The question here is which biaxial strain in the (001) plane brings the strain normal to the plane of ZnGa2Se4 (Ama2) to 1.0 %, within 0.1 %. I ran PET-MAD-S 1.6 in UPET to find it. The available runs cover -1, -0.5, +0.5 and +1 % and nothing in between.

My first calculation is at +0.5 %. It gives −0.4 %.

With the value too low, I used what is known from physics: a crystal that is stretched in a plane usually gets thinner across it. That pointed me to −1 %, and the run gave 1.0 %. This result meets the target within the tolerance, and two runs were enough.